We ask at which biaxial strain in the (001) plane the volume per atom of Mo2N (I4_1/amd) reaches 12.04 Å³ within 0.02 Å³, and answer this with PBEsol calculations in Quantum ESPRESSO 7.5. We compute this quantity only at 0, +1.2, +2.4 and +3.6 %.

We start at 0 % and obtain 11.79 Å³. The value so far is too low. Since stretching a crystal usually gives it more volume, the next run uses +1.2 %, which gives 11.92 Å³. Drawing a straight line through the two latest results places the target at about +2.3 %. At the nearest setting, +2.4 %, we find 12.05 Å³. This result lies within the tolerance, and the search ends.